### Films with (11-20) faces: search by surface energy

This search goes through 11 films with (11-20) faces until one reaches a surface energy of 1.06 J/m² within 0.04 J/m². Calculations use PET-MAD-S 1.6+D3(BJ) in UPET 0.3.1, one candidate at a time.

Previous calculations provide the mean nearest-neighbour distance of every candidate, as listed below.

```
candidate           crystal structure    film  mean nearest-neighbour distance (Å)
GaInSb2(11-20)                   P3m1   9.1 Å                                2.681
Cd2PCl(11-20)                    P3m1   6.4 Å                                2.486
Al2SbP(11-20)                     R3m  10.3 Å                                2.422
AlBN2(11-20)                     P3m1  10.0 Å                                1.597
Al3GaAsP3(11-20)                  R3m   9.7 Å                                2.345
Al2InBP4(11-20)                  P3m1   7.5 Å                                2.205
Zn2BeHg2Te5(11-20)                R3m   4.4 Å                                2.573
TiSiC2(11-20)                     R3m   4.8 Å                                1.863
AlInSbAs(11-20)                  P3m1  13.0 Å                                2.533
AlIn2Sb2As(11-20)                P3m1   9.0 Å                                2.638
ZnCd2Te3(11-20)                  P3m1   4.6 Å                                2.667
```

For films with (11-20) faces, earlier results link a larger mean nearest-neighbour distance to a lower surface energy in most cases. This trend guides which candidate is tried next. The first candidate is AlIn2Sb2As(11-20), with a surface energy of 0.64 J/m². The result is below the target. We move to a smaller mean nearest-neighbour distance and try Al2SbP(11-20) (2.422 Å), which gives 0.77 J/m². The last two results, on a straight line, reach the target at a mean nearest-neighbour distance of about 1.940 Å. We take TiSiC2(11-20) (1.863 Å), the nearest remaining, and get 2.42 J/m². A straight line through the last two results puts the target at a mean nearest-neighbour distance of about 2.324 Å. Of the remaining candidates, Al3GaAsP3(11-20) comes nearest (2.345 Å) and gives 1.08 J/m². This is the crystal the search was looking for.